At which share of O replaced by N does the gap between filled and empty levels of CaSb2O6 (P-31m) reach 0.726 eV, within 0.100 eV? We answer this with LDA calculations in SIESTA 5.4.2. The geometries used here come from earlier relaxations with r2SCAN. The calculations can be set up for the following settings and no others: 0, 2.08, 4.17 and 16.67 %.

At 4.17 %, the first calculation yields 1.028 eV.

This is too high, and one run does not show which way to go. A second run at 16.67 % gives 0.684 eV.

This meets the target of 0.726 eV within the tolerance, and the search stops.

Interpolated between the runs, 0.726 eV corresponds to about 15.14 %.